At which share of Sn replaced by Hf does the mean nearest-neighbour distance of SnSe2 (single layer) reach 2.6687 Å, within 0.0020 Å? Calculations with PBEsol in GPAW 26.7.0 are used to find out. The available settings are limited to 0, 25, 50, 75 and 100 %.

We start at 0 %, which gives 2.7066 Å. Run one used an extreme setting, and its value was too high. That leaves settings on one side only, and 50 % comes next, giving 2.6745 Å. Right direction, but still short of the target. The next run is further along, at 75 %, and gives 2.6690 Å. This result is within tolerance, and the search is done.